To find out at which thickness of a film with (001) faces the minimum direct gap of SiO2 (P4_12_12) equals 4.275 eV to within 0.007 eV, a series of r2SCAN+D4 calculations was run in VASP. For the structures, I used geometries that had been relaxed earlier with PBE. Only the settings 7.1, 8.9, 10.7 and 12.4 Å were available for the runs.

I started with a run at 7.1 Å, which gives 4.126 eV. A value below the target was obtained in the first run, which used a setting at one end of the range. The search is therefore continued on the one remaining side, with 10.7 Å. The result is 4.248 eV. The last step went in the right direction but not far enough, so the next run was made further on at 12.4 Å, which gives 4.274 eV. That is within the tolerance, so this run concluded the search.